### Finding the biaxial strain in the (110) plane at which Co2PdPt (P4mm) reaches a target density

The question for Co2PdPt (P4mm) is this: at which biaxial strain in the (110) plane does its density come to 13.073 g/cm³, within 0.020 g/cm³? Calculations with SevenNet-l3i5 in SevenNet will tell us. Here the choice is limited: a run can be performed at -3.6, -2.4, -1.2 and 0 %, and at no other setting.

We begin at 0 %, where the calculation yields 12.812 g/cm³. To correct a value that is too low, we use the fact that stretching a crystal usually lowers its density. It points to −1.2 % as the next setting, for which we find 12.932 g/cm³.

If we draw a straight line through the last two results, it meets the target at roughly −2.6 %. We therefore run at −2.4 %, the closest setting available, and obtain 13.069 g/cm³. This meets the target of 13.073 g/cm³ within the tolerance, which brings the search to an end.